Runs with MEAM in LAMMPS are used to find a crystal with a bulk modulus of 229 GPa, within 2 GPa. There are 11 crystals that contain platinum to choose from, and they are calculated one at a time.

The following table gives the mean nearest-neighbour distance of each candidate. The values come from earlier calculations.

| candidate | structure | mean nearest-neighbour distance (Å) |
|---|---|---|
| Ni3Pt | Cu3Au type | 2.5667 |
| Ni4Pt3 | C2/m | 2.5499 |
| Cu4Pt | R-3m | 2.5619 |
| Ni5Pt | P2/m | 2.5075 |
| AlPt | CsCl type | 2.6315 |
| CoPt | C2/m | 2.6230 |
| AlPt | P2_13 | 2.5627 |
| Cu3Pt2 | R-3m | 2.5973 |
| Ni6Pt | C2/m | 2.4905 |
| Ni5Pt | C2/m | 2.5040 |
| CoPt | WC type | 2.6813 |

Among crystals that contain platinum, a larger mean nearest-neighbour distance mostly goes with a higher bulk modulus. The search uses this to pick candidates. Ni3Pt is calculated first. It gives 207 GPa. This is below the target. The next crystal is CoPt (C2/m), whose mean nearest-neighbour distance of 2.6230 Å is larger. It gives 229 GPa. The tolerance is met. The search ends after two runs.